## Searching among crystals that contain indium for a target band gap

Goal: find which of 13 crystals that contain indium has a band gap of 1.38 eV, within 0.07 eV. We calculate the band gap one candidate at a time with vdW-DF-cx in SIESTA 5.4.2. All geometries had been relaxed with PBEsol before this step. For guidance, the mean atomic mass of each candidate, already known:

\begin{tabular}{lrr}
\hline
candidate & structure & mean atomic mass (u) \\
\hline
AlGa2In3P6 & P31m & 58.1 \\
In3Ag3Au2 & Pmm2 & 132.8 \\
In5SbP4 & R3m & 82.0 \\
InGe & NiAs type & 93.7 \\
AlGaIn2N4 & Cm & 47.8 \\
Al2GaInO6 & Cm & 33.5 \\
Al2GaInSe6 & Cm & 71.2 \\
GaIn3As4 & Cm & 89.2 \\
InAu3Sb & P2/m & 165.5 \\
GaInO3 & R3c & 46.5 \\
Al2GaInP4 & Cm & 45.3 \\
GaInS3 & R32 & 56.1 \\
Al2GaInS6 & Cm & 43.1 \\
\hline
\end{tabular}

For crystals that contain indium, past results show mean atomic mass and band gap mostly moving in opposite directions: a higher mean atomic mass, a smaller band gap. That steers the search.

Run 1 is AlGaIn2N4, and the band gap comes out as 0.97 eV. That falls short. Trying a lower mean atomic mass with Al2GaInO6 (33.5 u) gives 2.78 eV. A straight line through the last two results puts the target at a mean atomic mass of about 44.6 u. Of those left, Al2GaInP4 (45.3 u) is closest, and it gives 1.41 eV. So this crystal is the one the search was after. Done after three runs.